**Locating a chosen formation energy among crystals of space group Imm2**

We screen 11 crystals of space group Imm2 for a formation energy of -1.227 eV/atom, with a tolerance of 0.050 eV/atom. Each calculation uses PW91 in SIESTA and treats a single candidate.

Previous calculations provide the volume per atom for all candidates. The table below collects them.

\begin{tabular}{lr}
\hline
candidate & volume per atom (Å³) \\
\hline
Hf2MoCN2 & 11.59 \\
Al7As2P3N2 & 18.19 \\
AlGaTlSb3 & 33.29 \\
In3AsP2 & 27.86 \\
HfNb2Mo2C5 & 11.22 \\
HfTaNb2MoC5 & 11.38 \\
Mg2HgSeS2 & 25.97 \\
TiTaN2 & 10.44 \\
TaNbSb2 & 21.77 \\
Al3AsP2 & 22.04 \\
Ga3AsP2 & 22.18 \\
\hline
\end{tabular}

Previous results on crystals of space group Imm2 indicate that the formation energy is mostly higher where the volume per atom is larger. The search relies on this trend. The search begins with TaNbSb2. Its formation energy is 0.024 eV/atom. The value lies above the target, so we move to a smaller volume per atom. TiTaN2 has 10.44 Å³ and gives -1.539 eV/atom. Fitting a straight line to the last two results gives a volume per atom of about 12.70 Å³. Of the candidates left, Hf2MoCN2 lies closest with 11.59 Å³. The calculation returns -1.259 eV/atom. With this result inside the tolerance, the search identifies this crystal and stops.